For Ba3In2O6 (I4/mmm), we search for the biaxial strain in the (001) plane that brings the band gap to 0.992 eV, within 0.006 eV. Each run uses PBEsol+D3 in SIESTA 5.4.2. r2SCAN provides the relaxed crystal structures that these calculations start from. The available runs use -2.4, -1.6, -0.8 and 0 %, and nothing lies in between.

The first run, at -2.4 %, gives 1.030 eV. The search starts at the end of the available range, but the value there is too high. As a result, every remaining candidate lies on one side, and -1.6 % comes next. It yields 0.996 eV. The search ends here, since the result matches 0.992 eV within the tolerance.